Finding the biaxial strain in its plane that gives Bi3SbTe3S3 (single layer) a chosen film height

Here we want to know what biaxial strain in its plane brings the film height of Bi3SbTe3S3 (single layer) to 7.144 Å, within a tolerance of 0.020 Å. Each step is a calculation with PBE using VASP. For this question, the allowed settings are -2, -1, 0, +1 and +2 %. A run at any other setting is not possible.

The first calculation, at 0 %, gives 7.207 Å. Since the result is too high and a single run cannot show the direction, we try -1 % next, which gives 7.283 Å.

From the last two runs, a linear estimate puts the target at roughly +0.8 %. We take +1 %, the nearest available setting, and obtain 7.131 Å. This result is close enough to the target of 7.144 Å, and the search stops here after three runs.